## Searching point defects in crystals that contain tin for a target defect formation energy

We calculate the defect formation energy of 13 point defects in crystals that contain tin with r2SCAN+D3(BJ)-ATM in the unnamed code, one candidate at a time, until one comes within 0.100 eV of 2.285 eV.

Earlier calculations give the maximum shift of a host atom of all candidates, collected in the following table.

```
candidate   crystal structure                                                                                     defect  max. shift of a host atom (Å)
CuPd2Sn                P4/mmm                                                               Cu vacancy, cell of 31 atoms                           0.08
GeSnO4                   Cmmm                                                           O interstitial, cell of 25 atoms                           0.70
InAg6Sn                  Pmm2                                                 Ag vacancy (site 4 of 4), cell of 31 atoms                           0.13
CuSn                NiAs type                                                               Cu vacancy, cell of 31 atoms                           0.08
NbSnS4                   P2/m                                        S vacancy (next to 2 Nb and 1 Sn), cell of 23 atoms                           0.51
Sn                    diamond                                                               Sn vacancy, cell of 31 atoms                           0.50
Si2Ge2SnC                P3m1  Si-on-Ge antisite (3-fold site), −2% biaxial strain in the (0001) plane, cell of 54 atoms                           0.03
Cd2SnO4                  Pbam                                                  O vacancy (5-fold site), cell of 27 atoms                           0.12
Pd5GeSn                P4/mmm                                                Pd vacancy (12-fold site), cell of 27 atoms                           0.04
Zr2Sn2SeS7                 Cm                                           Sn-on-S antisite (site 2 of 5), cell of 24 atoms                           0.40
Ge3Sn                  Pmn2_1                                                 Ge vacancy (site 5 of 6), cell of 31 atoms                           0.35
ZrSnSe2S2                P3m1                                         Sn-on-Se antisite (next to 3 Sn), cell of 24 atoms                           0.12
Si2Ge3SnN8                 Pm                                                           N interstitial, cell of 29 atoms                           0.50
```

Previous results for point defects in crystals that contain tin show defect formation energy mostly increasing with maximum shift of a host atom, so the candidates are chosen with that in mind. Our first calculation is for the Ge vacancy in Ge3Sn, with a result of 1.872 eV. Too low, so we pick a candidate with a larger maximum shift of a host atom. The Sn-on-S antisite in Zr2Sn2SeS7 has 0.40 Å and gives 1.460 eV. The rule of thumb did not hold for the Sn-on-S antisite in Zr2Sn2SeS7, whose result moved away from the target. So maximum shift of a host atom alone does not decide it. Since we fell short, the next choice is the Sn vacancy in Sn, with a larger maximum shift of a host atom of 0.50 Å. Its result is 2.319 eV. The result lies within the tolerance, which makes this crystal the answer.